We are looking for a crystal among 12 crystals that contain aluminium whose minimum optical phonon frequency is 61.6 cm⁻¹, give or take 5.0 cm⁻¹. Each candidate is calculated separately with PBEsol in the unnamed plane-wave code.

For each candidate, the bulk modulus is known from previous calculations:

\begin{tabular}{lr}
\hline
candidate & bulk modulus (GPa) \\
\hline
AlGa2In3As6 (P3m1) & 61.0 \\
TiNbAlW (P4mm) & 170.7 \\
AlPSe2S2 (C2) & 22.7 \\
Ti2AlCu (P4mm) & 128.0 \\
Al3InSe4 (Pm-3m) & 68.0 \\
AlGa3Bi2As2 (Cmm2) & 52.8 \\
Al2CoRh (C2/m) & 168.7 \\
V2AlC (R-3m) & 174.5 \\
Mg2AlAuTe4 (I-42m) & 44.8 \\
ZnAlSbTe (R3m) & 51.2 \\
VAl2Mo5 (P-4m2) & 230.8 \\
Al4SbAsP2 (R3m) & 72.0 \\
\hline
\end{tabular}

Among crystals that contain aluminium, a higher bulk modulus mostly goes with a higher minimum optical phonon frequency, according to earlier results. That helps us decide which candidate to try. Our first candidate, AlGa2In3As6, gives a minimum optical phonon frequency of 29.3 cm⁻¹. To bring the result up, we choose Al3InSe4, whose bulk modulus of 68.0 GPa is higher. Its result is 57.2 cm⁻¹. With this result, the crystal we were after has been found.